We want to find, among 11 crystals that contain bismuth, a crystal with a Debye temperature of 212.3 K, allowing 7.0 K either way. The Debye temperature is calculated one candidate after another with PET-OMat-S in UPET.

Earlier calculations give the volume per atom of each candidate, as listed in the table below.

```
candidate	volume per atom (Å³)
Al3Ga3Bi2N4 (Cm)	16.19
SrZrPd2Bi2 (R3m)	26.31
Pt4Bi3Sb5 (R3)	24.56
PdBiSb (P-1)	24.91
Sc2BiP (R-3m)	22.59
RbBiP2Se6 (P2_1)	30.68
LuBi (rock salt)	30.44
NaBiP2Se6 (P2_1)	26.92
LaBi3 (Cu3Au type)	31.65
NaBiSe2 (Fd-3m)	27.51
InBiN2 (R-3m)	15.00
```

Earlier results for crystals that contain bismuth show that volume per atom and Debye temperature mostly move in opposite directions, so that a larger volume per atom tends to go with a smaller value of Debye temperature. We use this to guide the choice among the candidates. Beginning with PdBiSb, we find 144.7 K. The value lies below the target, so the next candidate should have a smaller volume per atom. We take Sc2BiP, with 22.59 Å³, and obtain 234.3 K. A linear estimate from the last two points places the target at a volume per atom of roughly 23.16 Å³. We therefore take Pt4Bi3Sb5 (24.56 Å³), the nearest of those left, and obtain 211.1 K. With this result the search ends, since the crystal matches the target of 212.3 K.